Aim: find the share of As replaced by P at which the band gap of Ga3SbAs2 (Imm2) reaches 0.595 eV, within 0.020 eV. Calculations with r2SCAN+D3(BJ) in GPAW answer this. The structures used here come from a relaxation with PBEsol. That step came first. Calculations can be done at 0, 25, 50, 75 and 100 % and at no other setting.

Run 1 is at 75 %. It gives 1.028 eV. Above the target. One point gives no direction. Second run at 100 %: 1.061 eV. The step made things worse. At 50 %, on the other side, the run gives 0.877 eV. The last step went the right way, but not far enough. The next run is at 0 %. It gives 0.594 eV. The run at 0 % gives 0.594 eV. This meets the target of 0.595 eV. Total: four runs.